Find one of 11 crystals that contain lanthanum whose band gap is 1.13 eV, within 0.20 eV. You compute the candidates one after another using PBE in the unnamed code.

The table below lists the mean atomic mass of every candidate, which is already known.

| candidate | structure | mean atomic mass (u) |
|---|---|---|
| La4InGe4Sn | P4/m | 108.0 |
| LaB3O6 | C2 | 26.7 |
| LaGdV2O6 | P4/mmm | 49.4 |
| Ba2NaLaTi4O12 | P4/mmm | 41.0 |
| La2Sn | P6_3/mmc | 132.2 |
| LiLa2MgAg4 | P4/mmm | 92.6 |
| LaOF | R-3m | 58.0 |
| LaTi2AuO6 | P4/mmm | 52.8 |
| LaF3 | Fm-3m | 49.0 |
| LaTaP2Br2 | R-3m | 90.3 |
| LaHf2CuO6 | P4/mmm | 65.5 |

The choice follows a trend from earlier results for crystals that contain lanthanum. Where the mean atomic mass is higher, the band gap is mostly smaller.

1. For LaTaP2Br2, the first candidate, you obtain 0.00 eV.
2. The value is too low. Next is LaHf2CuO6, whose mean atomic mass of 65.5 u is lower, and the result is 0.80 eV.
3. The last two points suggest, on a straight line, a mean atomic mass of roughly 55.3 u. Among the remaining crystals LaTi2AuO6 is closest, at 52.8 u. Its result is 1.00 eV.

That matches the target of 1.13 eV, and the search ends after three runs.